Searching crystals of space group R-3m for a wanted formation energy

The task: among 8 crystals of space group R-3m, find a crystal with a formation energy of −3.030 eV/atom, within 0.100 eV/atom. SevenNet with SevenNet-0+D3(BJ) calculates one candidate after another.

Earlier calculations provide the following values of the volume per atom for the candidates.

```
candidate       volume per atom (Å³)
KNaF2                           15.5
KNa4LiSb2                       28.6
TiSi3O8                         18.9
Ba2SrZr2Nb2O12                  14.7
Zr3Hf2O10                       11.0
Cs2O                            35.0
ZrNCl                           17.5
Sb2Te3                          31.3
```

To choose among the candidates, the search uses what earlier results show for crystals of space group R-3m, namely that a larger volume per atom mostly comes with a higher formation energy. We begin with KNaF2 and obtain −2.765 eV/atom. The result lies above the target. We therefore turn to Ba2SrZr2Nb2O12, whose volume per atom of 14.7 Å³ is smaller, and obtain −3.071 eV/atom. So the search ends here, with the crystal it looks for.